In this part I wanted to find out at which pressure the product of resistivity and mean free path of CuPd (CsCl type) reaches 8.3 ×10⁻¹⁶ Ω m², within 0.1 ×10⁻¹⁶ Ω m². To answer this I ran calculations with PBE in VASP. The settings available to me were 0, 5, 10 and 20 GPa, and no others.

My first run, at 5 GPa, gave 9.2 ×10⁻¹⁶ Ω m². Since the result was too high and a single run did not show the direction, I ran a second calculation at 20 GPa, which gave 8.3 ×10⁻¹⁶ Ω m². Because this result is within the tolerance of the target, I did not need any further runs.